## How the strain along [010] under uniaxial stress sets the density of AlGa3Sb4 (Amm2)

We want to find the strain along [010] under uniaxial stress at which the density of AlGa3Sb4 (Amm2) reaches 5.326 g/cm³, within 0.005 g/cm³. To answer this, we run LDA calculations in VASP 6.6.1. Keep in mind that runs are possible at -2, -1, 0, +1 and +2 % and at no other settings.

We begin at 0 %, which gives 5.353 g/cm³.

We know that stretching a crystal usually lowers its density. With the current value too high, this points to +1 % as the next setting, and the run there gives 5.326 g/cm³. With this, the target of 5.326 g/cm³ is met within the tolerance, and we stop.